Exercise: screening crystals of space group P4/mmm by Young's modulus

Problem: among 10 crystals of space group P4/mmm, find one with a Young's modulus within 6.00 GPa of 53.37 GPa. Method: PET-OMat-S, in UPET 0.3.1, calculating one candidate after another.

The table below lists the mean nearest-neighbour distance for each candidate, taken from earlier calculations.

```json
[
  {"candidate": "Al5RhW2", "mean nearest-neighbour distance (Å)": 2.70},
  {"candidate": "NbCoSi2", "mean nearest-neighbour distance (Å)": 2.58},
  {"candidate": "Sr2FeOsO6", "mean nearest-neighbour distance (Å)": 2.13},
  {"candidate": "InCuAu2", "mean nearest-neighbour distance (Å)": 2.88},
  {"candidate": "HfNbSiC", "mean nearest-neighbour distance (Å)": 2.45},
  {"candidate": "Mn2FeSiC", "mean nearest-neighbour distance (Å)": 2.01},
  {"candidate": "TiRuPb2O6", "mean nearest-neighbour distance (Å)": 2.14},
  {"candidate": "Al3Cu2Ir", "mean nearest-neighbour distance (Å)": 2.59},
  {"candidate": "TaVC2", "mean nearest-neighbour distance (Å)": 2.17},
  {"candidate": "Sr2HfPbO6", "mean nearest-neighbour distance (Å)": 2.25}
]
```

Earlier calculations on crystals of space group P4/mmm show that the Young's modulus mostly decreases as the mean nearest-neighbour distance increases. This rule, which we apply only to crystals of space group P4/mmm, guides the choice. Starting with Al3Cu2Ir, we find a Young's modulus of 88.32 GPa. Too high. We therefore choose Al5RhW2, whose mean nearest-neighbour distance is larger (2.70 Å), and find 178.43 GPa. This goes against our rule of thumb: Al5RhW2 lies further from the target. Clearly the mean nearest-neighbour distance does not decide everything, and the search goes on. Since the value is too high, we look for a larger mean nearest-neighbour distance. InCuAu2, at 2.88 Å, gives 54.78 GPa. We have found the crystal we were looking for, which ends the search.